At what biaxial strain in the (001) plane does ZrO2 (Pca2_1) get a density of 6.06 g/cm³, within 0.02 g/cm³? Calculations with rigid-ion Morse in LAMMPS answer that. Keep in mind that calculations could only be done for -2, -1, 0, +1 and +2 %.

Starting at 0 %, the result is 5.98 g/cm³. The value so far is too low. Since stretching a crystal usually lowers its density, the next setting to try is −2 %, which gave 6.14 g/cm³.

Based on a straight line through the previous two runs, about −1.0 % should do it. Running at −1 %, the nearest option, gives 6.06 g/cm³. Close enough: the result is within tolerance, and three runs were needed in total.